## Finding the pressure that gives NbWMo (P3m1) a set Fermi velocity

The pressure is sought at which the Fermi velocity of NbWMo (P3m1) comes to 8.17 ×10⁵ m/s (tolerance 0.01 ×10⁵ m/s). Method: rSCAN in Quantum ESPRESSO 7.5. Structures: relaxed with r2SCAN before these calculations. Only the settings 0, 2, 4 and 6 GPa are available for runs.

Start at 2 GPa, which gives 8.10 ×10⁵ m/s. The value falls short of the target. A second run at 4 GPa, to find the direction, gives 8.17 ×10⁵ m/s. This lies within the tolerance. Done after two runs.